**CrSi2 (P6_422): adjusting strain along [0001] under uniaxial stress to reach a given maximum zone-centre phonon frequency without LO shift**

We looked for the strain along [0001] under uniaxial stress that brings the maximum zone-centre phonon frequency without LO shift of CrSi2 (P6_422) to 484.06 cm⁻¹ (tolerance 2.00 cm⁻¹), calculating with PET-MAD-S 1.6 in UPET. The settings open to us are limited to -2.4, -1.2, 0, +1.2 and +2.4 %.

We started at 0 %, which gives 470.99 cm⁻¹.
Too low, but a single run gives no direction, so we added a run at +2.4 %. It gives 450.65 cm⁻¹.
From the last two runs, a linear estimate gives roughly -1.5 %. The run at -1.2 %, the closest available, yields 484.27 cm⁻¹.
That meets the tolerance, and the search finishes after three runs.